Finding a suitable shear modulus among crystals that contain tantalum

We ask which of 13 crystals that contain tantalum has a shear modulus of 148 GPa, within 5 GPa. The shear modulus is calculated with PET-OMAD-S in UPET, one candidate at a time.

Earlier calculations give the volume per atom of each candidate, as listed in the following table.

```
candidate,structure,volume per atom (Å³)
TaAl2W5,P-4m2,15.49
TaNbNi2,P4/mmm,13.85
Li2TaVSe6,R3,20.31
TaW6Mo,R-3m,15.86
TaNbN2,C2,10.67
Ta2NbWO8,P-1,11.50
TaNbTe5,Pm,34.51
TiTa2Al8Mo,Imm2,15.49
TaMo3,Fm-3m,15.80
Ta5NbC3N3,Amm2,11.61
Ta2NbC3,C2/m,10.97
TaNbSi2,Amm2,15.67
TaW2,Fmmm,16.26
```

For crystals that contain tantalum, earlier results indicate that the shear modulus is mostly lower where the volume per atom is larger. This relation helps in choosing which candidate to try. For TaAl2W5, the first candidate, the calculated shear modulus is 118 GPa. Since the value is too low, we move to a crystal with a smaller volume per atom, namely Ta2NbWO8 at 11.50 Å³. Its result is 107 GPa. The value for Ta2NbWO8 went away from the target rather than toward it. Clearly the volume per atom is not the whole story, and the search continues. As the value is too low, the next candidate should have a smaller volume per atom. For TaNbN2, with 10.67 Å³, the calculation gives 192 GPa. Being above the target, this result leads us to Ta2NbC3, which has a larger volume per atom of 10.97 Å³. The calculation returns 150 GPa. Since this result falls within the tolerance, this is the crystal that was sought, found after four runs.